The task is to find the biaxial strain in the (001) plane at which the mean nearest-neighbour distance of ZrHfO4 (Pmmn) reaches 2.0467 Å, within 0.0010 Å. PBEsol calculations in VASP 6.6.1 provide the answer. The setup permits calculations at -3, -2, -1 and 0 % and at no other settings.

Starting at -3 %, the result is 2.0369 Å. The current result is too low, and stretching a crystal usually moves its atoms apart. The search therefore tries -1 % next and obtains 2.0572 Å. A straight line through the last two runs reaches the target at about -2.0 %. The nearest available setting is -2 %, which gives 2.0473 Å. This lies within the tolerance around the target of 2.0467 Å, so the search stops after three runs.

The table below lists every run described above, in the order we made them.

| strain (%) | mean nearest-neighbour distance (Å) |
|---|---|
| -3 | 2.0369 |
| -1 | 2.0572 |
| -2 | 2.0473 |